# Search over biaxial strain in the (0001) plane for a target density of Ga3NO3 (P6_3/m)

For Ga3NO3 (P6_3/m), the biaxial strain in the (0001) plane is sought at which the density equals 4.89 g/cm³ to within 0.01 g/cm³. The runs were made in VASP 6.6.1 with PBEsol. Calculations can be carried out only at the following settings: -0.5, 0, +0.5 and +1 %.

A first run was made at +1 %, giving 4.86 g/cm³. It is known that stretching a crystal usually lowers its density. As the current value is too low, +0.5 % is chosen for the next run, and a value of 4.89 g/cm³ is obtained. The tolerance is met, so the search is ended here.